The question is which of 12 crystals that contain sulfur has a minimum direct gap of 1.17 eV, within 0.05 eV. We calculate the minimum direct gap with r2SCAN in VASP, one candidate at a time. We did not relax the structures with the same method. They had been relaxed with PBE before these calculations. The candidates and their known mean atomic mass are listed in the table.

| candidate | structure | mean atomic mass (u) |
|---|---|---|
| Zn5TeSe2S2 | I-4m2 | 67.7 |
| ZnPbS2 | R3m | 84.2 |
| Mg3Cd3SeS5 | P3m1 | 54.1 |
| Pb7Se3S4 | R-3m | 129.7 |
| CdS | P6_3mc | 72.2 |
| Pb5SeS4 | C2/m | 124.3 |
| BaTiSO2 | Pm | 49.9 |
| MgZn3CdS5 | R3m | 49.3 |
| BaBeS4 | P2_1/c | 45.8 |
| Sn2Pb3SeS4 | Cm | 106.6 |
| Pb5Se3S2 | R-3m | 133.7 |
| Cd6SeS5 | P3m1 | 76.1 |

A useful guide comes from earlier results for crystals that contain sulfur: where the mean atomic mass is higher, the minimum direct gap is mostly smaller.

1. Our first calculation was for Pb5Se3S2. Its minimum direct gap is 0.73 eV.
2. Since the value is too low, we picked Sn2Pb3SeS4, which has a lower mean atomic mass of 106.6 u. The result is 0.30 eV.
3. Against the rule of thumb, Sn2Pb3SeS4 takes us further from the target. Clearly the mean atomic mass is not the only factor. Since the value is too low, we picked Zn5TeSe2S2, which has a lower mean atomic mass of 67.7 u. The result is 1.53 eV.
4. The last two results define a straight line that reaches the target at a mean atomic mass of about 79.1 u. Among those left, Cd6SeS5 is closest (76.1 u), and its result is 1.15 eV.

With this value inside the tolerance, the search is complete and this crystal is the answer.